We're looking among 11 crystals that contain zinc for one with a mean nearest-neighbour distance of 2.4119 Å, give or take 0.0200 Å. Each candidate is calculated with PBEsol+D3 in SIESTA 5.4.2, one after the other. We start with the mean atomic mass, which is known for all of them.

```
candidate      structure  mean atomic mass (u)
Zn2GeSnAs4           I-4                    78
ZnO2                Pa-3                    32
ZnSnSe2              R3m                    86
LiZnAs      half-Heusler                    49
Zn5Te4Se             I-4                    92
Zn2SeS              P3m1                    60
Li2MgZnAs2         P-4m2                    42
Zn6Te3SeS2          P31m                    77
Zn3CdO4               Cm                    47
MgZn2CdO4           Ima2                    41
Zn4S3O                Cm                    47
```

Among crystals that contain zinc, a higher mean atomic mass has mostly gone with a larger mean nearest-neighbour distance in earlier results, so we can use the mean atomic mass as a guide.

1. First we calculate Zn4S3O. The result is 2.1439 Å.
2. The value is below the target, so we move to Zn2SeS, with its higher mean atomic mass of 60 u. It gives 2.3598 Å.
3. We're under the target, so the next candidate should have a higher mean atomic mass. Zn6Te3SeS2 has 77 u, and it comes out at 2.4141 Å.

Since the result is within the tolerance of the target value, this is the crystal we wanted.